# Target volume per atom for Si3N4 (P6_3/m): scan of biaxial strain in the (0001) plane

Sought: the biaxial strain in the (0001) plane at which Si3N4 (P6_3/m) has a volume per atom of 10.863 Å³, within 0.020 Å³. Calculations with PBEsol in VASP. Of all settings, only 0, +0.75, +1.5 and +2.25 % can be used for runs.

Starting at 0 %, the result is 10.476 Å³. Current value: too low. Because stretching a crystal usually gives it more volume, the search moves to +0.75 % and obtains 10.615 Å³. The last two runs, joined by a straight line, put the target near +2.09 %. At +2.25 %, the closest setting available: 10.875 Å³. The search is complete after three runs, as this result lies within tolerance.